# Tuning the biaxial strain in the (010) plane to reach a chosen volume per atom for V2Zn2O7 (C2/m)

The exercise asked at which biaxial strain in the (010) plane the volume per atom of V2Zn2O7 (C2/m) reached 12.683 Å³, within 0.010 Å³. Calculations with SevenNet-l3i5 in SevenNet 0.13.0 were used to answer it. The available settings were 0, +1, +2 and +3 %, and no calculations were made between or beyond them.

The first run, at +1 %, gave 12.766 Å³. At this stage the value was too high. It is known that stretching a crystal usually gives it more volume. The search therefore continued with 0 %, and the result was 12.678 Å³. With 12.678 Å³ at 0 %, the target of 12.683 Å³ was met after two runs.